**Screening of crystals of space group P3m1 that contain sulfur for minimum direct gap**

The aim is to find, among 10 crystals of space group P3m1 that contain sulfur, one with a minimum direct gap of 0.553 eV to within 0.060 eV. Candidates are calculated one after another using r2SCAN in Quantum ESPRESSO. The geometries come from an earlier relaxation with PBE. The mean atomic mass is already known for every candidate and is listed below.

```
candidate,mean atomic mass (u)
NaLiSO,19.50
CdZnS2,60.48
MgZn2CdS4,49.46
CdHgS2,94.28
Zn2CdS3,56.56
CaZnCdS3,52.34
Al2CS,24.51
Sc2CS,33.50
Cd2HgS3,86.93
ZnHgS2,82.52
```

Earlier results for crystals of space group P3m1 that contain sulfur show that those with a higher mean atomic mass mostly have a smaller minimum direct gap, and this guides the choice. The search starts with Al2CS, whose minimum direct gap is found to be 2.521 eV. Because the last result is too high, Cd2HgS3 is chosen next for its higher mean atomic mass, 86.93 u. It yields 0.544 eV. With this value inside the tolerance, the search is complete after two runs.